This page records a search for the strain along the line at right angles to a shortest lattice vector under uniaxial stress that gives CrSBr (single layer) an ionisation energy of 6.46 eV, within 0.01 eV. All runs were made with PBEsol+U in Quantum ESPRESSO. The calculations were done on structures that had previously been relaxed with r2SCAN. Only the settings -2.4, -1.2, 0, +1.2 and +2.4 % can be used for the runs.

A first run at 0 % gives 6.42 eV.

The result is too low, and the direction cannot be told from a single run. At +1.2 %, 6.46 eV is then found.

With this, the target of 6.46 eV is met within the tolerance, and the search is ended.